The question: which of 8 bromine-doped crystals that contain chlorine has a maximum gap near the Fermi level of 5.00 eV, within 0.10 eV? The maximum gap near the Fermi level is calculated with PBEsol in Quantum ESPRESSO, for one candidate at a time. Earlier calculations give the distance to the site's neighbours of each candidate. They are listed below.

| candidate | crystal structure | defect | mean distance to neighbours (Å) |
|---|---|---|---|
| ZrNCl | – | Br-doped, sheet, cell of 24 atoms | 2.74 |
| RbK2Cl3 | I4/mmm | Br-doped, cell of 30 atoms | 3.26 |
| TlCl | Cmcm | Br-doped, cell of 24 atoms | 3.20 |
| SrCl2 | Pnnm | Br-doped, cell of 24 atoms | 3.00 |
| MgZn3Cl8 | P1 | Br-doped, cell of 24 atoms | 2.40 |
| NaCl | rock salt | Br-doped, cell of 54 atoms | 2.88 |
| Cs2TiCl6 | Fm-3m | Br-doped, cell of 36 atoms | 2.52 |
| CdCl2 | – | Br-doped, sheet, cell of 36 atoms | 2.75 |

Earlier results for bromine-doped crystals that contain chlorine show a pattern. Those with a larger distance to the site's neighbours mostly have a larger maximum gap near the Fermi level. This guides our choice. Our first choice is Br-doped NaCl. The calculation gives 4.84 eV. This is below the target. Next comes Br-doped SrCl2, whose distance to the site's neighbours is larger: 3.00 Å. It gives 5.05 eV. This crystal meets the target of 5.00 eV. The search is complete.